AlGa4As4P (R3m): the biaxial strain in the (0001) plane needed for a wanted density

Using GFN1-xTB in tblite, I look for the biaxial strain in the (0001) plane at which AlGa4As4P (R3m) reaches a density of 4.68 g/cm³, within 0.01 g/cm³. Runs are available at -2, -1, 0, +1 and +2 % and at no other settings.

I start at +1 % and obtain 4.49 g/cm³. The value so far is too low. Since stretching a crystal usually lowers its density, I moved to -1 %, which gives 4.62 g/cm³. Fitting a straight line to the last two runs, I expect the target near -1.9 %. The run at -2 %, the nearest option, gives 4.69 g/cm³. This meets the target within the tolerance, which ends the search after three runs.